The goal is the pressure that brings the mean nearest-neighbour distance of ZnSbAsO (P4/nmm) to 2.3860 Å, with a tolerance of 0.0030 Å. The runs use PBEsol in VASP. Only the settings 0, 3, 6 and 12 GPa are available for runs.

The first run, at 0 GPa, gives 2.4027 Å.

The current result is too high, and pressure usually brings the atoms closer together. The next run therefore uses 3 GPa and yields 2.3879 Å.

The result matches the target of 2.3860 Å within the tolerance, and the search stops after two runs.